The question here is which biaxial strain in the (10-10) plane sets the mean nearest-neighbour distance of CdSnO3 (R-3) to 2.107 Å, within 0.001 Å, and we answer it with MACE-MPA-0+D3(BJ) calculations in MACE. The available settings are 0, +1, +2 and +3 %, and no others.

A first calculation at +1 % gives 2.103 Å.

The value so far is too low. Since stretching a crystal usually moves its atoms apart, the next run moves to +3 %, which gives 2.110 Å.

From a linear estimate through the last two runs, the target lies at about +2.1 %. The closest setting we can use is +2 %, which gives 2.107 Å.

The result meets the target within the tolerance, and the search stops after three runs.

The table below lists every run described above in the order in which it was made.

\begin{tabular}{lr}
\hline
strain (\%) & mean nearest-neighbour distance (Å) \\
\hline
1 & 2.103 \\
3 & 2.110 \\
2 & 2.107 \\
\hline
\end{tabular}